The aim is to find, among 16 crystals that contain aluminium, a crystal whose mean nearest-neighbour distance is 2.65 Å to within 0.03 Å. Candidates are calculated one after another using PET-OMat-S in UPET 0.3.1. The mean atomic mass of each candidate is already known and is listed below.

```json
[
  {"candidate": "AlB2Sb3 (I-4m2)", "mean atomic mass (u)": 69.0},
  {"candidate": "Al2Se3 (R3)", "mean atomic mass (u)": 58.2},
  {"candidate": "AlPb2 (I4/mmm)", "mean atomic mass (u)": 147.1},
  {"candidate": "Sc3AlN4 (Cmmm)", "mean atomic mass (u)": 27.2},
  {"candidate": "YSc2Al3N6 (Cm)", "mean atomic mass (u)": 28.7},
  {"candidate": "Sc3Al3In2N8 (Cm)", "mean atomic mass (u)": 34.8},
  {"candidate": "Sc3Al2GaN6 (C2/m)", "mean atomic mass (u)": 28.5},
  {"candidate": "Al4NiRu (I4/mmm)", "mean atomic mass (u)": 44.6},
  {"candidate": "AlIn2N3 (P3m1)", "mean atomic mass (u)": 49.8},
  {"candidate": "V2AlGaO6 (R3)", "mean atomic mass (u)": 29.5},
  {"candidate": "Al2Ga4P3N3 (Pm)", "mean atomic mass (u)": 39.0},
  {"candidate": "Al2CuRu (P4/mmm)", "mean atomic mass (u)": 54.6},
  {"candidate": "LaAl4 (I4/mmm)", "mean atomic mass (u)": 49.4},
  {"candidate": "Al3Cu2Ag (C2)", "mean atomic mass (u)": 52.7},
  {"candidate": "AlWMo (Imm2)", "mean atomic mass (u)": 102.3},
  {"candidate": "Al3CoRu2 (Pmmm)", "mean atomic mass (u)": 57.0}
]
```

For crystals that contain aluminium, previous results indicate that the mean nearest-neighbour distance is mostly larger where the mean atomic mass is higher. The choice of candidates is guided accordingly. V2AlGaO6 is calculated first. Its mean nearest-neighbour distance is 1.94 Å. Since the value falls short of the target, the next candidate has a higher mean atomic mass. This is AlWMo (102.3 u), which yields 2.67 Å. This is the crystal that was sought, and the search ends here.